To find the share of Si replaced by Sn at which SiGe (zinc blende) attains a maximum zone-centre vibration frequency of 409.72 cm⁻¹, within 8.00 cm⁻¹, we performed a series of LDA calculations with VASP 6.6.1. Since runs are possible only at 0, 25, 50, 75 and 100 %, the answer is restricted to these values.

An initial calculation at 25 % yields 387.99 cm⁻¹. The value is below the target, but a single point cannot reveal which way to move, so a further calculation at 75 % was performed. It gives 349.08 cm⁻¹.

As the last step went in the wrong direction, we turned to the other side and calculated at 0 %, which gives 409.11 cm⁻¹. This is close enough to the target of 409.72 cm⁻¹ to fall within the tolerance, which ended the search.